Here the lattice parameter c of In2SeS (R3m) should come out at 23.26 Å, within 0.05 Å. The unknown is the pressure. We search for it with PBE+D3(BJ) runs in GPAW. Only a fixed set of settings is allowed: 0, 2, 4 and 6 GPa.

To begin, we take 0 GPa. This yields 24.43 Å. So far the value is too high. Since pressure usually shortens the lattice parameters, the search moves to 4 GPa. The result is 23.35 Å. Right direction, too small a step. The next run is at 6 GPa, further on, and gives 23.09 Å. The search ends without a match. Results for the neighbouring settings 4 GPa and 6 GPa bracket 23.26 Å, but neither is close enough. We keep 4 GPa, which gives 23.35 Å. A straight line between them meets the target near 4.7 GPa.